Among 13 crystals that contain molybdenum, we look for a maximum zone-centre phonon frequency without LO shift of 599.0 cm⁻¹. Anything within 20.0 cm⁻¹ will do. The maximum zone-centre phonon frequency without LO shift comes from SevenNet-0 calculations in SevenNet, done for one candidate after another.

We already know the mean atomic mass for every candidate. Here it is:

\begin{tabular}{lr}
\hline
candidate & mean atomic mass (u) \\
\hline
MnMo3N4 (P2/m) & 49.9 \\
TaCo5IrMo (Amm2) & 95.5 \\
NbW2Mo (P2/m) & 139.1 \\
TaW3Mo3 (Cm) & 145.8 \\
HfTiMo2N4 (Pmm2) & 59.3 \\
TaMo7 (P4/mmm) & 106.6 \\
NbW4Mo2 (Cm) & 145.7 \\
Nb3MoN4 (P-6m2) & 53.8 \\
NbCo4Mo (F-43m) & 70.8 \\
TaW2MoC4 (Pmm2) & 86.6 \\
HfMoCN (I-4m2) & 75.1 \\
W2MoSi5Ge (Cm) & 75.2 \\
VMoH (Cm) & 49.3 \\
\hline
\end{tabular}

Among crystals that contain molybdenum, a higher mean atomic mass mostly goes with a lower maximum zone-centre phonon frequency without LO shift. This guides our choice.

Our first calculation is for TaMo7. It gives 182.3 cm⁻¹. With the result below the target, the search moved to HfTiMo2N4, whose mean atomic mass is lower at 59.3 u, and obtained 544.4 cm⁻¹. From a straight line through the last two results, we expect the target near a mean atomic mass of 52.2 u. Among those left, Nb3MoN4 is nearest, with 53.8 u. There we get 576.9 cm⁻¹. Since the value is too low, a crystal with a lower mean atomic mass is chosen next. This is MnMo3N4, with 49.9 u, and it gives 602.6 cm⁻¹. So this is the crystal that matches the target of 599.0 cm⁻¹. The search ends.